### Target volume per atom of Ti4AlGeC2 (P-6m2): scan over biaxial strain in the (0001) plane

We searched for the biaxial strain in the (0001) plane that brought the volume per atom of Ti4AlGeC2 (P-6m2) to 13.826 Å³, within 0.050 Å³, using PET-OMat-S calculations in UPET. Runs were limited to -1.2, 0, +1.2 and +2.4 %, and the answer was sought among these settings only.

The first run, at +1.2 %, gave 13.985 Å³. Because stretching a crystal usually gives it more volume, a value that was too high pointed towards 0 %. The run at 0 % gave 13.720 Å³. We found no available setting that gave 13.826 Å³ within the tolerance. The target fell between the results of the adjacent settings 0 % and +1.2 %, with 0 % the closer at 13.720 Å³. A linear estimate put the crossing near +0.5 %.